**A target net spin moment per atom among crystals that contain ruthenium**

The search covers 11 crystals that contain ruthenium for a net spin moment per atom of 0.200 μB, within 0.010 μB. Each candidate is run separately with PBEsol in GPAW. All crystal structures had been relaxed with another method, PBE, before these runs.

Earlier calculations give the density of states near the Fermi level of each candidate:

```
candidate   structure  DOS within 0.2 eV of the Fermi level (states/eV per atom)
CoNiRu2          Pmmm                                                      1.307
RuSnPb2O6      P4/mmm                                                      0.376
NbRuPb2O6      P4/mmm                                                      0.329
TiRuO4           Cmmm                                                      0.577
Al5CoNi3Ru       Amm2                                                      0.506
Sr2RuSnO6       Fm-3m                                                      0.435
CaRu2SnO6         R32                                                      0.742
TaRuPb2O6       Fm-3m                                                      0.424
Co3NiRu          I4mm                                                      1.598
Co3Cu5Ru2       P-6m2                                                      0.848
Sr2TiRuO6        I4/m                                                      0.324
```

Earlier results for crystals that contain ruthenium show that a higher density of states near the Fermi level mostly goes with a larger net spin moment per atom, which guides the choice.

1. Starting with RuSnPb2O6, the calculated net spin moment per atom is 0.126 μB.
2. Since the result falls short of the target, the next candidate is chosen with a higher density of states near the Fermi level. This is Sr2RuSnO6, with a density of states near the Fermi level of 0.435 states/eV per atom, and its calculation yields 0.203 μB.

This crystal fits the target, so the search stops here.